The aim was to find the biaxial strain in the (0001) plane that brings the volume per atom of VMoS4 (P-6m2) to 17.297 Å³, within a tolerance of 0.020 Å³, on the basis of PBE+D3(BJ) calculations carried out in GPAW 26.7.0. Runs can be carried out only at 0, +0.5, +1 and +1.5 %, with no intermediate settings.

At 0 %, the initial run returns 16.869 Å³. It is known that stretching a crystal usually gives it more volume. As the value reached so far is too low, the search moves to the side this points to, where +1 % gives 17.144 Å³. A straight line through the last two runs reaches the target at about +1.56 %. The nearest available setting is +1.5 %, which gives 17.289 Å³. After three runs, the setting +1.5 % yields 17.289 Å³, which satisfies the target of 17.297 Å³.